Search among crystals of space group R3m for a given transverse speed of sound

Among 12 crystals of space group R3m, we search for one with a transverse speed of sound of 2.598 km/s, within 0.060 km/s. Candidates are calculated one at a time with PET-OMat-S in UPET. Earlier calculations give the mean nearest-neighbour distance of each candidate, listed below.

\begin{tabular}{lr}
\hline
candidate & mean nearest-neighbour distance (Å) \\
\hline
Ti2Pt2SiGe & 2.550 \\
CaFe4HgO8 & 2.019 \\
MnHgTe2 & 2.770 \\
MnCo2Pd2 & 2.539 \\
Al2NiCu & 2.492 \\
Co2NiPd2 & 2.532 \\
WMoC & 2.129 \\
LiYTe2 & 2.869 \\
Si5Ge3Sn3C5 & 2.092 \\
Mg5Se2S3 & 2.490 \\
AlGa6As4N3 & 2.182 \\
AlGaIn3Sb5 & 2.774 \\
\hline
\end{tabular}

Earlier results for crystals of space group R3m show that those with a larger mean nearest-neighbour distance mostly have a lower transverse speed of sound, which guides the choice. We start with Co2NiPd2, which gives 2.727 km/s. Too high, so we move to a larger mean nearest-neighbour distance: Ti2Pt2SiGe, with 2.550 Å, gives 2.599 km/s. The result meets the target of 2.598 km/s within tolerance, and the search ends with this crystal after two runs.